Target: a maximum atomic spin moment of 1.898 μB for MnB (Pnma), with a tolerance of 0.005 μB. We vary the biaxial strain in the (001) plane and calculate each case with PBEsol in VASP. Any run has to use one of 0, +1.5, +3 and +4.5 %. Settings in between are not available.

We start at 0 % and get 1.823 μB. The first run used a setting at the end of the range. Its result was too low. Only settings on one side remain. The next run uses +3 %. It gives 1.898 μB. This is close enough to 1.898 μB, within the tolerance. The search ends after two runs.